This entry searches 12 lead-doped crystals for a change in volume per atom of 1.219 %, allowing a deviation of 0.100 %. Each candidate is calculated separately with PBE in the unnamed plane-wave code.

Listed below is the distance to the site's neighbours of each candidate, as found in earlier calculations.

\begin{tabular}{lrrr}
\hline
candidate & crystal structure & defect & mean distance to neighbours (Å) \\
\hline
Zr3TiN4 & P4/mmm & Pb-doped, +0.75\% biaxial strain in the (001) plane, cell of 32 atoms & 2.45 \\
InAgSe2 & I-42d & Pb-doped, cell of 32 atoms & 2.96 \\
Al3In2Sb5 & R3m & Pb-doped, cell of 30 atoms & 3.00 \\
In3Ag5 & P-3m1 & Pb-doped, cell of 32 atoms & 3.08 \\
GaP & wurtzite & Pb-doped, cell of 36 atoms & 2.67 \\
Li2ZnSeO & P4/mmm & Pb-doped, cell of 40 atoms & 2.43 \\
AlGaW2B2 & Amm2 & Pb-doped, cell of 30 atoms & 2.58 \\
Mg5Al3 & Amm2 & Pb-doped, cell of 64 atoms & 3.16 \\
ZrTiInN & P-6m2 & Pb-doped, cell of 32 atoms & 3.11 \\
CrAgSe2 & R3m & Pb-doped, +1\% biaxial strain in the (0001) plane, cell of 28 atoms & 2.99 \\
TaWMoN3 & R3 & Pb-doped, +0.75\% biaxial strain in the (0001) plane, cell of 24 atoms & 2.46 \\
GaCuSiO4 & Cc & Pb-doped, cell of 42 atoms & 2.39 \\
\hline
\end{tabular}

The choice follows a trend seen in earlier results for lead-doped crystals, in which a larger distance to the site's neighbours mostly goes with a smaller change in volume per atom.

1. For Pb-doped InAgSe2, the first candidate, the calculation yields 3.430 %.
2. As the result exceeds the target, the next candidate should have a larger distance to the site's neighbours. Pb-doped Mg5Al3, with 3.16 Å, gives 1.175 %.

For Pb-doped Mg5Al3 the result, 1.175 %, is within the required tolerance. The search is complete after two runs.